**Determination of the pressure at which ZrTi2NbSi4 (Pmm2) attains a specified mean nearest-neighbour distance**

For ZrTi2NbSi4 (Pmm2), the pressure is to be found at which the mean nearest-neighbour distance equals 2.6251 Å within 0.0020 Å. Runs are made with PET-OMat-S in UPET. Calculations are available only at the settings 0, 2.5, 5 and 10 GPa.

Starting at 2.5 GPa, the calculation yields 2.6142 Å.

The current value being too low, the next setting is taken on the side indicated by the fact that pressure usually brings the atoms closer together. At 0 GPa, 2.6241 Å is found.

The result agrees with the target, 2.6251 Å, to within the tolerance. The search is therefore stopped.